We ask which of 9 crystals that contain tin has a density of 7.976 g/cm³, within 0.200 g/cm³. We compute the density for one candidate at a time with PBEsol in VASP. We list the candidates together with their known mean atomic masses.

| candidate | mean atomic mass (u) |
|---|---|
| ZrSiGeSnO8 (P1) | 36.6 |
| InCuSn (Cm) | 99.0 |
| Mg2SiSnSb4 (I-4) | 85.3 |
| Si3Ge6Sn5 (R3m) | 79.5 |
| Zr3Sn3N8 (Imm2) | 53.0 |
| LiSnPb2 (Heusler) | 135.0 |
| Sn2SO3 (R-3m) | 52.9 |
| AgPd2Sn (R3m) | 109.9 |
| Al7Sn (P4/mmm) | 38.4 |

Previous results on crystals that contain tin indicate that the density is mostly higher where the mean atomic mass is higher. The search relies on this trend.

Al7Sn is calculated first. The result is 3.623 g/cm³. The result undershoots. A higher mean atomic mass should help, so we take InCuSn (99.0 u). It returns 7.932 g/cm³. This lies within the tolerance, so this crystal is the one looked for.